**Fermi velocity of Ag (fcc) versus biaxial strain in the (111) plane: search for a target value**

We search for the biaxial strain in the (111) plane that brings the Fermi velocity of Ag (fcc) to 14.659 ×10⁵ m/s, within 0.008 ×10⁵ m/s, using r2SCAN calculations in VASP. The available settings are limited to -1.5, -0.75, 0, +0.75 and +1.5 %.

At 0 %, the first run yields 14.706 ×10⁵ m/s. This lies above the target. To find the direction, a second run is made at -0.75 %, which gives 14.750 ×10⁵ m/s.

A straight line through the two latest results meets the target near +0.80 %, so +0.75 % is run next. It gives 14.664 ×10⁵ m/s. With the target of 14.659 ×10⁵ m/s met within tolerance, no further run is needed. The search took three runs.

All runs described above, in the order performed:

| strain (%) | mean Fermi velocity (×10⁵ m/s) |
|---|---|
| 0 | 14.706 |
| -0.75 | 14.750 |
| 0.75 | 14.664 |